At which biaxial strain in its plane does MoSeS (single layer) have a mean nearest-neighbour distance of 2.4569 Å? A deviation of up to 0.0020 Å is accepted. The search uses r2SCAN calculations run in VASP 6.6.1. The set of accessible settings is limited to 0, +1.5, +3 and +6 %.

At +3 %, the first run gives 2.4671 Å.

The current value is too high. It is known that stretching a crystal usually moves its atoms apart. The next setting is chosen on that basis. The run uses +1.5 %. It gives 2.4556 Å.

The condition is fulfilled. No further runs are needed.

Interpolating between the runs gives about +1.67 % for exactly 2.4569 Å.